Crystals that contain lead screened by elastic constant C44

Task: among 17 crystals that contain lead, find one with an elastic constant C44 of 101 GPa (tolerance 2 GPa). Method: PET-MAD-S 1.6, in UPET, one candidate per run.

Earlier calculations give the following values of volume per atom for the candidates.

```
candidate                  volume per atom (Å³)
Pd2Pb3 (P-3m1)                            24.02
Li4PbSe2I2 (P4/mmm)                       27.80
PbTiO3 (cubic perovskite)                 12.18
Sn2Pb3SeS4 (R3m)                          26.52
PtPb3TeSe3 (P4/mmm)                       27.50
Si6GePb3 (R3m)                            26.22
Pb3TeSeS (P3m1)                           30.39
Lu6ZnPbC2 (P4/mmm)                        20.91
CaAl4PbTe8 (P422)                         32.27
Cs2CdPbI6 (Fm-3m)                         46.38
SiSnPb (P3m1)                             31.56
Y3Ag3SiPb2 (P-62m)                        23.02
HgPbF3 (R3c)                              17.41
Y3PbC (Pm-3m)                             23.71
CdGePbSe4 (I-4)                           31.97
SiGe2Pb (P3m1)                            26.38
CdPbP2 (R3m)                              27.18
```

Trend for crystals that contain lead from earlier results: larger volume per atom, mostly lower elastic constant C44. The candidates are chosen accordingly. The first candidate is Sn2Pb3SeS4. Its elastic constant C44: 40 GPa. The result falls short of the target. Next: PbTiO3, whose volume per atom is smaller (12.18 Å³). Result: 102 GPa. This crystal is the one sought, and the search ends.